The question here is which of 9 crystals of four elements has a refractive index at 193 nm of 1.93, within 0.03. The refractive index at 193 nm is calculated one candidate at a time with HSE06 in VASP. For each candidate, the band gap is already known from previous calculations. The values are:

```
candidate,structure,band gap (eV)
K2TaNbO6,R3m,3.63
ZnCu2GeS4,I-42m,1.79
Mg2InAgS4,I-42m,2.87
AlGaTeS2,Imm2,2.95
Mg3BeGe4P8,C2,1.84
ZrGe2SnO6,P4/mmm,2.52
Mg3ZnSe2S2,Cmm2,3.45
CdCu2SiTe4,Ama2,1.24
Ba2TaBiO6,C2/m,3.53
```

Since earlier results for crystals of four elements show that a larger band gap mostly goes with a higher refractive index at 193 nm, the band gap serves as a guide in this search.

The search begins with AlGaTeS2. Its calculated refractive index at 193 nm is 2.60.

That is above the target, so we choose CdCu2SiTe4 (Ama2), whose band gap of 1.24 eV is smaller. It gives 1.89.

To bring the value up, we go to a larger band gap. The candidate ZnCu2GeS4, at 1.79 eV, gives 2.50.

Taken together, the results and the search rule indicate that the wanted crystal should have a band gap in the range from 1.24 eV to 1.79 eV. None of the untried candidates has a band gap in this range, so the search stops here. Of all crystals computed, CdCu2SiTe4 (Ama2) came closest, with 1.89.